Determination of the pressure at which MgZnO2 (R3m) attains a given volume per atom

For MgZnO2 (R3m), the volume per atom depends on the pressure. The aim is to find the setting that gives 11.517 Å³ within a tolerance of 0.090 Å³, and PBE calculations in VASP 6.6.1 are used for this. Only a limited set of settings is available for the calculations, namely 0, 3, 6 and 12 GPa.

First, the calculation is carried out at 0 GPa. The result is 12.279 Å³. It is known that pressure lowers the volume per atom. With the current value too high, the setting is therefore moved to 3 GPa, and 11.995 Å³ is obtained.

From a linear estimate based on the last two results, the target should be reached near 8.0 GPa. The run is therefore made at 6 GPa, the closest setting available, and 11.743 Å³ is obtained. The change was in the right direction but too small. A run at 12 GPa, further along, yields 11.308 Å³. No setting meets the tolerance. The neighbouring settings 6 GPa and 12 GPa give results on either side of 11.517 Å³, and the nearer of them, from 12 GPa, is 11.308 Å³. Linear interpolation between the two places the target at about 9.1 GPa.